The question was at which biaxial strain in its plane the film height of NiTe (single layer) would reach 3.48 Å, within 0.01 Å, and we answered it with PBE calculations in VASP. Only the settings 0, +1.2, +2.4 and +3.6 % are admissible for the calculations.

Our first try was at +1.2 %, which came out at 3.59 Å. The value so far was too high. One point could not tell us the direction, so a second run at +2.4 % was needed, and it gave 3.53 Å. The linear estimate from the last two runs put the target at about +3.4 %, so we went to +3.6 %, the nearest available setting. That gave 3.48 Å. That was within the tolerance, so we stopped there.